### Mean nearest-neighbour distance of BaS (rock salt) as a function of biaxial strain in the (001) plane

We look for the biaxial strain in the (001) plane at which BaS (rock salt) has a mean nearest-neighbour distance of 3.1513 Å, within 0.0010 Å. The runs use PBEsol in GPAW. Admissible settings: 0, +0.8, +1.6 and +2.4 %. No intermediate values can be computed.

The search begins at 0 %, where the value is 3.1745 Å. The first run, made at the end of the available range, gave too high a value. This leaves the settings on one side only. Of these, +1.6 % is next, and it yields 3.1587 Å. Fitting a straight line to the last two runs gives roughly +2.35 %. The closest setting is +2.4 %, where the value is 3.1510 Å. The result lies within the tolerance, and the search stops here, after three runs.

The table below collects every run described so far, in the sequence in which they were performed.

```
strain (%)  mean nearest-neighbour distance (Å)
0                                        3.1745
1.6                                      3.1587
2.4                                      3.1510
```